This record follows a search for the pressure that brings the mean nearest-neighbour distance of In3Ni2Au (Cccm) to 2.6731 Å, within 0.0040 Å. All runs used PBE in SIESTA 5.4.2. Calculations are available only at the following settings: 0, 2.5, 5 and 7.5 GPa.

We start at 0 GPa, which gives 2.7036 Å. We know that pressure usually brings the atoms closer together. With the value too high, the next run uses 2.5 GPa and gives 2.6824 Å. The value moved toward the target, though not far enough. A run further on, at 5 GPa, gives 2.6625 Å. Neither 2.5 GPa nor 5 GPa, which are adjacent settings, gives a result within the tolerance, although 2.6731 Å falls between their results. Of the two, 2.5 GPa is closer, with 2.6824 Å. A linear estimate places the crossing at about 3.7 GPa.